### Finding a target shear modulus among crystals of space group R-3m

I looked for a crystal with a shear modulus of 84 GPa, within 3 GPa, among 12 crystals of space group R-3m, working through them one at a time with MACE-MPA-0 in MACE 0.3.16. The table below lists the mean nearest-neighbour distance of each candidate, taken from earlier calculations.

```
candidate    mean nearest-neighbour distance (Å)
CsIBr2                                    2.9977
ScSiO                                     2.2033
Hf2Nb3C5                                  2.2698
Zr7Co6                                    2.6539
Hf8B3NO4                                  2.2981
NiCu2Pt                                   2.5445
Lu2BiAs                                   2.9254
MgGa2Sb2                                  2.7187
Mo3Sb2                                    2.7286
RbKSn2O3                                  2.3791
Ni3Pd2                                    2.5591
Zr2Hf2NbO10                               2.1829
```

Since earlier results for crystals of space group R-3m show that a larger mean nearest-neighbour distance mostly comes with a lower shear modulus, I let this guide the choice. My first choice was Hf2Nb3C5, and its shear modulus turned out to be 187 GPa. Since the result was above the target, I moved to Lu2BiAs, with a larger mean nearest-neighbour distance of 2.9254 Å, and got 37 GPa. The last two results, joined by a straight line, point to a mean nearest-neighbour distance of about 2.7200 Å. Among the remaining crystals MgGa2Sb2 is closest, with 2.7187 Å, and it gave 15 GPa. Contrary to the rule of thumb, MgGa2Sb2 took the value further from the target, which shows that the mean nearest-neighbour distance does not decide everything. The search went on nonetheless. To bring the value up, the next candidate needed a smaller mean nearest-neighbour distance, so I took Hf8B3NO4 (2.2981 Å), which gave 84 GPa. That makes this crystal the one being looked for, and the search stops here.